Here it is shown how one of 12 crystals that contain cadmium can be found with an elastic constant C11 within 10.0 GPa of 62.0 GPa. Each calculation is made with MACE-MPA-0 in MACE and covers a single candidate. For each candidate, the formation energy has been calculated before. The values are as follows.

```
candidate    structure  formation energy (eV/atom)
MgCd4O5            R3m                      −1.430
Hf2ZnCdO6           R3                      −2.713
TiCd2SnO6           R3                      −1.979
Li2Ta2CdO7      I4/mmm                      −2.509
BaCdPt           P-6m2                      −0.574
Mg2ZnCdO4         R-3m                      −2.031
MgCdGeSnO6          R3                      −1.851
Mg2Zn3CdTe6       P3m1                      −0.618
HfCdAs2O8        I-4m2                      −1.928
MgZnCd2Se4         I-4                      −0.807
MgIn4CdO8        F-43m                      −1.807
CdSnS3             R-3                      −0.407
```

In earlier results for crystals that contain cadmium, crystals with a higher formation energy mostly showed a lower elastic constant C11. Candidates are therefore picked with this trend in mind.

First, MgCd4O5 is calculated, and a value of 120.4 GPa is found. This result is too high, so a crystal with a higher formation energy is chosen next: MgZnCd2Se4, whose formation energy is −0.807 eV/atom. It gives 57.0 GPa. Since the result is close enough to the target, 62.0 GPa, this crystal is taken as the answer.